Which of 9 sheets that contain platinum has an ionisation energy of 6.32 eV, within 0.04 eV? We answer this by calculating candidates one by one with PBE+D3(BJ) in the unnamed code. Earlier calculations provide the band gap of each candidate, and we list these values here.

| candidate | form | band gap (eV) |
|---|---|---|
| Pt3Se4S2 | single layer | 1.540 |
| PtS2 | single layer | 1.822 |
| PdPtCl4 | 2 layers | 1.075 |
| PtSnS4 | single layer | 1.225 |
| HfPt2S6 | 2 layers | 0.980 |
| TiPtSnSe6 | 2 layers | 0.476 |
| PtSe2 | single layer | 1.356 |
| PtSn2Se2S4 | single layer | 1.434 |
| PtSnSe4 | 2 layers | 0.556 |

The choice is guided by a trend seen in earlier results for sheets that contain platinum: a larger band gap mostly comes with a higher ionisation energy.

The first candidate is PtSe2, and its ionisation energy comes out as 5.65 eV.

The value lies below the target, so the next candidate should have a larger band gap. We choose PtS2 (1.822 eV) and obtain 6.36 eV.

This is the crystal we wanted, and the search ended after two runs.